We want to find the biaxial strain in the (0001) plane at which CaMgC2O6 (R-3) has a volume per atom of 10.41 Å³, give or take 0.02 Å³. To do so, we run calculations with PBEsol in VASP. The calculations can only be carried out at a fixed set of settings, namely -3.6, -2.4, -1.2 and 0 %.

The search opens at 0 %, with a result of 10.62 Å³. With the current result too high, physics offers a clear hint: stretching a crystal usually gives it more volume. Following that hint, the search moves to -2.4 %, which gives 10.40 Å³. That result lies within the tolerance, and the search ends here, after two runs. Interpolated between the runs, the point of exactly 10.41 Å³ lies near -2.29 %.